Searching crystals of space group Cm that contain antimony for one with the wanted Young's modulus

I went looking among 12 crystals of space group Cm that contain antimony for one with a Young's modulus of 57 GPa (tolerance 1 GPa), running UPET with PET-OMAD-S on one candidate after another.

Earlier calculations give the mean nearest-neighbour distance for each candidate, as follows:

```json
[
  {"candidate": "Al3GaInSb5", "mean nearest-neighbour distance (Å)": 2.6709},
  {"candidate": "Al5Sb4As", "mean nearest-neighbour distance (Å)": 2.6003},
  {"candidate": "Al2Ga2InSb5", "mean nearest-neighbour distance (Å)": 2.6680},
  {"candidate": "Ga3In3SbAs2P3", "mean nearest-neighbour distance (Å)": 2.4736},
  {"candidate": "GaInSb2", "mean nearest-neighbour distance (Å)": 2.6939},
  {"candidate": "AlGaIn4Sb2P4", "mean nearest-neighbour distance (Å)": 2.4687},
  {"candidate": "Al4Sb2AsP", "mean nearest-neighbour distance (Å)": 2.4745},
  {"candidate": "In4SbAsP2", "mean nearest-neighbour distance (Å)": 2.5888},
  {"candidate": "Al2B4Sb2As3P", "mean nearest-neighbour distance (Å)": 2.1629},
  {"candidate": "AlGa2InSbAs3", "mean nearest-neighbour distance (Å)": 2.4946},
  {"candidate": "Al2GaInSb2P2", "mean nearest-neighbour distance (Å)": 2.4928},
  {"candidate": "Al2GaIn2Sb5", "mean nearest-neighbour distance (Å)": 2.6881}
]
```

From what we already know about crystals of space group Cm that contain antimony, a lower Young's modulus usually comes with a larger mean nearest-neighbour distance. That guided the next pick.

1. I began with Ga3In3SbAs2P3 and found a Young's modulus of 73 GPa.
2. That was too high. I tried In4SbAsP2 next, with a mean nearest-neighbour distance of 2.5888 Å, which is larger, and found 65 GPa.
3. Too high. Next I took Al2Ga2InSb5, whose mean nearest-neighbour distance is larger (2.6680 Å), and got 64 GPa.
4. The result exceeded the target, and a candidate with a larger mean nearest-neighbour distance was chosen, Al2GaIn2Sb5 at 2.6881 Å. This gave 60 GPa.
5. That was too high. I tried GaInSb2 next, with a mean nearest-neighbour distance of 2.6939 Å, which is larger, and found 57 GPa.

That makes this the crystal I was after, matching 57 GPa closely enough.